Tuning the lattice parameter a of Bi2SeO2 (I4/mmm) by share of Bi replaced by Sc

The aim is to find the share of Bi replaced by Sc at which the lattice parameter a of Bi2SeO2 (I4/mmm) reaches 5.097 Å, within 0.020 Å. This is determined with MACE-MPA-0 calculations in MACE 0.3.16. Runs are available at 0, 25, 50, 75 and 100 % and at no intermediate or further settings.

At 0 %, the first calculation gives 5.561 Å.

The first run used a setting at one end of the available range, and the result was too high. Only settings on one side are therefore left, and 50 % was run next. It gave 5.401 Å.

The change was in the right direction but too small. Going further, to 100 %, gives 5.107 Å.

This is within the tolerance, so the search ends after three runs.